# Selecting a crystal by minimum direct gap from a set of crystals that contain aluminium

Which of 13 crystals that contain aluminium has a minimum direct gap of 0.759 eV, to within 0.100 eV? We calculate the minimum direct gap for one candidate at a time, using PBE0 in VASP. We start from structures that had already been relaxed with PBE.

Each candidate is listed below together with its mean atomic mass, which is known beforehand.

```json
[
  {"candidate": "Ca2TaAlO6", "structure": "P4/mmm", "mean atomic mass (u)": 38.4},
  {"candidate": "AlIn2As3", "structure": "P3m1", "mean atomic mass (u)": 80.2},
  {"candidate": "Al2Ga3Sb5", "structure": "I-4m2", "mean atomic mass (u)": 87.2},
  {"candidate": "YAl2BN4", "structure": "Pm", "mean atomic mass (u)": 26.2},
  {"candidate": "Al2SiO5", "structure": "C2/c", "mean atomic mass (u)": 20.3},
  {"candidate": "YAlB2N4", "structure": "Pm", "mean atomic mass (u)": 24.2},
  {"candidate": "Al4In2Sb4AsP", "structure": "P3m1", "mean atomic mass (u)": 77.5},
  {"candidate": "LiAl5S8", "structure": "F-43m", "mean atomic mass (u)": 28.5},
  {"candidate": "Al4Te2SeS", "structure": "Pm", "mean atomic mass (u)": 59.3},
  {"candidate": "AlInCu2O4", "structure": "C2/m", "mean atomic mass (u)": 41.6},
  {"candidate": "Y3Sc4AlN8", "structure": "Pm", "mean atomic mass (u)": 36.6},
  {"candidate": "AlGa2InSb4", "structure": "R3m", "mean atomic mass (u)": 96.0},
  {"candidate": "Sc2AlN3", "structure": "Immm", "mean atomic mass (u)": 26.5}
]
```

For crystals that contain aluminium, earlier results indicate that mean atomic mass and minimum direct gap mostly run against each other. A higher mean atomic mass tends to mean a smaller value of minimum direct gap, and we let this steer the search.

Beginning with YAl2BN4, we find 4.085 eV.

This is too high, so we turn to a crystal with a higher mean atomic mass: Al4In2Sb4AsP, whose mean atomic mass is 77.5 u. It gives 0.799 eV.

This crystal is therefore the one we were looking for.